The aim of this search is to find the share of Ge replaced by C at which the mean nearest-neighbour distance of Si7Ge3 (Imm2) reaches 2.3890 Å, within 0.0200 Å. The question is answered with PBE calculations in the unnamed code. Runs can be carried out only at 0, 33.3, 66.7 and 100 %, so the answer has to be found among these settings.

The initial run is made at 66.7 % and gives 2.0271 Å. This is too low, and a single run does not show which way the setting should move, so a second run is made at 0 %. It gives 2.3795 Å. This result lies close enough to the target, so no further runs are needed.